## Setting the lattice parameter c of InAs (wurtzite) through the choice of share of In replaced by Ga

Which share of In replaced by Ga gives InAs (wurtzite) a lattice parameter c of 6.9155 Å, within 0.0200 Å? Runs with PBEsol in VASP settle it. The available settings are 0, 25, 50, 75 and 100 %, and no others.

At 25 %, the first result is 6.9589 Å. The result is above the target, and the direction to move is not yet known. A run at 75 % gives 6.7227 Å. The target falls between the values at 25 % and 75 %. The run at 50 %, between the two, gives 6.8442 Å. Result: no suitable setting. The target 6.9155 Å falls between the results of the adjacent settings 25 % and 50 %, both outside the tolerance. Best is 25 %, with 6.9589 Å, and a linear estimate gives about 34 %.